The question addressed here is which of 11 crystals of four elements has an elastic constant C11 of 102.6 GPa, within 3.0 GPa. The elastic constant C11 is calculated for one candidate at a time with Stillinger-Weber in LAMMPS 22 Jul 2025.

For each candidate the volume per atom is known from prior calculations, as set out below.

```
candidate           volume per atom (Å³)
Cd5HgTeSe5 (P3m1)                   28.7
ZnCd4Te4Se (I-4m2)                  31.5
Cd4Hg2TeSe5 (P3m1)                  28.7
Zn6Te3Se2S (P3m1)                   25.2
Zn6TeSe3S2 (P3m1)                   23.0
Cd3Hg2Te3Se2 (R3m)                  31.4
Cd4TeSeS2 (P-4m2)                   27.6
Zn5HgTe3Se3 (P3m1)                  26.2
Zn7CdTe2S6 (P3m1)                   22.7
Cd8TeSe4S3 (R3m)                    27.3
Cd6TeSe3S2 (P31m)                   27.6
```

Among crystals of four elements, previous calculations indicate that a larger volume per atom generally accompanies a lower elastic constant C11. The search is directed accordingly. For Zn6Te3Se2S, the first candidate, the elastic constant C11 is found to be 147.6 GPa. Because this value is above the target, the next calculation concerns Cd5HgTeSe5, whose volume per atom is larger, at 28.7 Å³. It returns 85.4 GPa. This result is too low, so a crystal with a smaller volume per atom is taken next: Cd8TeSe4S3, whose volume per atom is 27.3 Å³. It gives 100.6 GPa. With this value the search is complete, as this crystal meets the requirement.